## The volume per atom of crystals that contain indium and the search for a target value

Sought: a crystal among 9 crystals that contain indium with a volume per atom of 22.797 Å³, to within 0.500 Å³. Calculations use LDA in VASP, one candidate after another.

The mean atomic mass of each candidate is already known:

```
candidate  structure  mean atomic mass (u)
GaIn2Sb3        Imm2                 110.8
GaInAs2       Pmn2_1                  83.6
ZnIn2O4       spinel                  51.3
Ga7InAs8        P3m1                  75.1
GaInNi4        P-6m2                  69.9
AlGa2InP4       Amm2                  50.6
AlInO3      P6_3/mmc                  38.0
GaIn6P7           R3                  69.7
ScIn3O6           R3                  48.5
```

For crystals that contain indium, earlier results show that the volume per atom is mostly larger when the mean atomic mass is higher, so the next candidate is chosen with that in mind. The first candidate is AlInO3, and its volume per atom comes out as 10.670 Å³. That is too low, so a crystal with a higher mean atomic mass comes next: Ga7InAs8, with 75.1 u. It gives 22.736 Å³. This crystal is the one that was looked for, so the search ends here.